## Selection from films with (010) faces that contain sulfur by ionisation energy

From 12 films with (010) faces that contain sulfur, a crystal with an ionisation energy of 6.1 eV, within 0.1 eV, is to be found. Candidates are calculated singly with LDA in SIESTA 5.4.2. All structures had been relaxed with PBEsol before the values were calculated. For each candidate, the band gap from previous calculations is shown in the table below.

\begin{tabular}{lrrr}
\hline
candidate & crystal structure & film & band gap (eV) \\
\hline
Li2ScBiS4(010) & C2/m & 7.6 Å & 2.262 \\
Mg2SeS(010) & Pmmn & 10.6 Å & 1.905 \\
Hg4TeSeS2(010) & Cm & 6.5 Å & 1.139 \\
NaLiS2(010) & C2/m & 9.2 Å & 1.175 \\
Pb5SeS4(010) & Immm & 5.9 Å & 1.373 \\
Ge2TeS(010) & Cm & 6.0 Å & 0.613 \\
ZnCd3Se2S2(010) & Cm & 8.3 Å & 1.941 \\
Ge3TeSeS(010) & Cm & 4.0 Å & 0.839 \\
Cu2SnS3(010) & Cc & 17.1 Å & 0.148 \\
Zn2SeS(010) & Cm & 5.8 Å & 2.800 \\
Na2SO4(010) & Fddd & 9.8 Å & 4.370 \\
AgBi2S3Cl(010) & P2\_1/m & 9.9 Å & 1.083 \\
\hline
\end{tabular}

Earlier results for films with (010) faces that contain sulfur show that those with a larger band gap mostly have a higher ionisation energy. This is used to guide the choice of candidates.

The search starts with Hg4TeSeS2(010), for which 5.4 eV is obtained. Too low. A larger band gap is chosen next, that of Li2ScBiS4(010) (2.262 eV), which yields 5.6 eV. Since the value is too low, Zn2SeS(010) is calculated next for its larger band gap of 2.800 eV. The result is 6.1 eV. With three runs made in total, this crystal is identified as the one sought.